## A screen of crystals of three elements for a chosen transverse speed of sound

The target is a transverse speed of sound of 1.55 km/s, within 0.07 km/s, and the candidates are 12 crystals of three elements. Calculations with PET-OMat-S in UPET are run for one candidate after another. The following table gives the mean nearest-neighbour distance of the candidates, as obtained in earlier calculations.

| candidate | structure | mean nearest-neighbour distance (Å) |
|---|---|---|
| In2AsP | P3m1 | 2.61 |
| BiAsSe4 | Cm | 2.62 |
| TaAlGa2 | I-4m2 | 2.71 |
| TaWC2 | P4/mmm | 2.21 |
| Ga2Cu3Ag | P3m1 | 2.62 |
| Al5Rh4Ru | P4/m | 2.58 |
| Zn3BeS4 | P-43m | 2.23 |
| TiNbMo2 | C2/m | 2.72 |
| Al2Co2Ag | R-3m | 2.53 |
| CdPb3Se4 | Pm-3m | 3.06 |
| ZrHfNb4 | F-43m | 2.94 |
| Al2CoPt | Pmc2_1 | 2.46 |

Earlier results for crystals of three elements show that those with a larger mean nearest-neighbour distance mostly have a lower transverse speed of sound. The next candidate is chosen with this in mind. For the first candidate, Al2Co2Ag, the calculation gives 2.68 km/s. The result is above the target. The search therefore moves to a crystal with a larger mean nearest-neighbour distance, ZrHfNb4 (2.94 Å), which gives 1.52 km/s. The search is complete after two runs, because this crystal matches the target within the tolerance.